Finding the right shear strain between [100] and [001] for a chosen mean nearest-neighbour distance in FeNi6Pt (P4/mmm)

The task is to find the shear strain between [100] and [001] at which FeNi6Pt (P4/mmm) has a mean nearest-neighbour distance of 2.479 Å, within 0.001 Å, using PET-OMat-S calculations in UPET 0.3.1. Runs are possible at 0, +1.12, +2.25 and +3.38 %, and at no other settings.

Starting at +3.38 %, the calculation gives 2.469 Å. With the first run at a limit of the range and its value too low, the remaining candidates all lie on one side. Trying +1.12 % next gives 2.488 Å.

Going by a straight line through the last two runs, the target should be near +2.2 %. The nearest setting, +2.25 %, produces 2.479 Å. That meets the target within the tolerance, so no further runs are needed.